The goal is a crystal with a lattice parameter a of 4.103 Å. A deviation of up to 0.030 Å is accepted. There are 8 crystals of the NiAs type to choose from. We calculate them one by one with TM in VASP. The known mean atomic mass of the candidates is as follows.

<table>
<tr><th>candidate</th><th>mean atomic mass (u)</th></tr>
<tr><td>PtSn</td><td>156.9</td></tr>
<tr><td>TiSn</td><td>83.3</td></tr>
<tr><td>TiSi</td><td>38.0</td></tr>
<tr><td>MgTe</td><td>76.0</td></tr>
<tr><td>PtAs</td><td>135.0</td></tr>
<tr><td>PtSb</td><td>158.4</td></tr>
<tr><td>TiGe</td><td>60.2</td></tr>
<tr><td>PtBi</td><td>202.0</td></tr>
</table>

The choice follows a trend seen in earlier results for crystals of the NiAs type. Those with a higher mean atomic mass mostly have a larger lattice parameter a.

First comes PtBi. Its result is 4.368 Å.

This lies above the target. We therefore try PtSb, whose mean atomic mass is lower, at 158.4 u. Its result is 4.151 Å.

A straight line through the last two results puts the target at a mean atomic mass of about 148.8 u. Of the crystals left, PtSn comes nearest, with 156.9 u. It gives 4.117 Å.

The crystal matches the target within the tolerance. The search ends.